# Tuning the effective hole mass of V2MoO8 (single layer) by strain along a shortest lattice vector under uniaxial stress

We looked for the strain along a shortest lattice vector under uniaxial stress at which V2MoO8 (single layer) has an effective hole mass of 5.704 mₑ, to within 0.030 mₑ, using r2SCAN in the unnamed plane-wave code. The possible settings were -0.5, 0, +0.5 and +1 %, and runs were restricted to these.

A first run was made at -0.5 % and gave 5.883 mₑ.

After the first run at the end of the range gave too high a value, the only settings left were on one side of it. We ran 0 % next. The result was 5.708 mₑ.

This was within the tolerance, so the search ended after two runs.